The search looks among 10 crystals of space group P3m1 that contain selenium for one with a band gap of 2.068 eV ± 0.090 eV. Candidates are calculated one by one with evGW0@r2SCAN in VASP 6.6.1. The structures had been relaxed with r2SCAN before these calculations. The mean atomic mass of each candidate is known in advance:

```
candidate    mean atomic mass (u)
Zn3CdTe2Se2                    90
ZnCd3Se4                       90
BeCd2Se3                       78
MgSnPbSe3                      98
Zn2BeSeS2                      47
MgCd2Se3                       81
Zn2CdSeS2                      64
MgZn3Te2Se2                    79
MgZn3Se4                       67
MgZn2SeS2                      50
```

Earlier results show a trend for crystals of space group P3m1 that contain selenium. Those whose mean atomic mass is higher mostly have a smaller band gap, and this guides the selection.

We start with MgZn3Te2Se2: 1.851 eV. The result falls short of the target. Moving to a lower mean atomic mass, we take BeCd2Se3 (78 u), which gives 2.022 eV. This crystal fits the requirement within the tolerance, which completes the search after two runs.